### Screening crystals of two elements for a target minimum direct gap

Using VASP with r2SCAN, we calculate the minimum direct gap of 15 crystals of two elements, one at a time, until one reaches 2.123 eV within 0.200 eV.

From earlier calculations, the candidates have the following values of formation energy.

```
candidate            formation energy (eV/atom)
YF3 (Fm-3m)                              -4.224
OsAs2 (Pnnm)                             -0.305
SrCl2 (Pnnm)                             -2.785
ZnTe (zinc blende)                       -0.566
Si5Ge7 (Cm)                               0.012
Li2S (P6_3/mmc)                          -1.356
BaC2 (R-3m)                              -0.074
CdTe (P3_121)                            -0.466
Ge7C5 (R3)                                0.540
InF3 (Fm-3m)                             -2.304
CuI (zinc blende)                        -0.325
Rb2S (antifluorite)                      -1.219
ScN (P6_3/mmc)                           -2.094
HfO2 (fluorite)                          -3.848
CaSe2 (I4/mmm)                           -1.355
```

Earlier results for crystals of two elements show that those with a higher formation energy mostly have a smaller minimum direct gap, which guides our choice among them.

1. ScN comes first, and its minimum direct gap is 1.560 eV.
2. The result is below the target. Next is InF3, with a lower formation energy of -2.304 eV/atom, giving 2.251 eV.

This is the crystal we were after, which completes the search.